This search covers 11 crystals that contain gallium. The target minimum direct gap is 1.488 eV, within 0.100 eV. Candidates are calculated one after the other with r2SCAN+D4 in the unnamed plane-wave code.

Earlier calculations give the volume per atom of each candidate. The table lists them.

```
candidate,structure,volume per atom (Å³)
Al5Ga3As4P4,Cm,21.9
GaAuS2,I-42d,20.9
GaN,rock salt,9.3
GaInCdO4,Imma,12.5
Ga3InS4,P3m1,22.8
Li3Al2GaO6,C2/m,8.2
Ga2Te5,I4/m,31.7
GaTe,P6_3/mmc,30.7
GaAs,zinc blende,22.5
GaS,P6_3/mmc,21.6
GaIn3Cd2O8,R-3m,13.1
```

Guide for the search: in earlier results for crystals that contain gallium, the minimum direct gap is mostly smaller where the volume per atom is larger. Run 1 is for GaInCdO4. It gives 1.749 eV. The last result is too high, so the search moves to a larger volume per atom. GaIn3Cd2O8 (13.1 Å³) gives 1.646 eV. Above the target. Next candidate: GaAuS2, with a larger volume per atom of 20.9 Å³. Result: 0.408 eV. Search ended. Based on the results so far and the search rule, the wanted crystal should have a volume per atom between 13.1 Å³ and 20.9 Å³. No untried candidate lies in this range. The closest result was that of GaIn3Cd2O8, with 1.646 eV.